Matching a required formation energy across crystals that contain aluminium

Among 9 crystals that contain aluminium, the crystal with a formation energy of −0.1274 eV/atom, within 0.0100 eV/atom, was searched for by calculating candidates individually with PET-OMat-S in UPET. The mean nearest-neighbour distance of each candidate, as obtained in earlier calculations, appears in the table below.

```
candidate            mean nearest-neighbour distance (Å)
AlGa3PN3 (Cm)                                       2.03
AlGa3In2Sb4As2 (Cm)                                 2.63
AlTlSeS (P4/mmm)                                    2.80
AlGaInN3 (P4mm)                                     2.01
AlGa (Pm)                                           2.87
AlIn2Sb3 (C222)                                     2.77
Al2AsP (Pmn2_1)                                     2.41
BeAlCo2 (Heusler)                                   2.37
CaAlAgAs2 (Pmmm)                                    2.73
```

For crystals that contain aluminium, previous calculations indicate that those with a larger mean nearest-neighbour distance mostly also have a higher formation energy, and the next candidate was chosen on this basis. The search started with AlGa, yielding 0.0382 eV/atom. The result lies above the target. The next candidate, CaAlAgAs2, has a smaller mean nearest-neighbour distance (2.73 Å) and gave −0.1326 eV/atom. As the value lies within the tolerance, this is the crystal sought, found after two runs.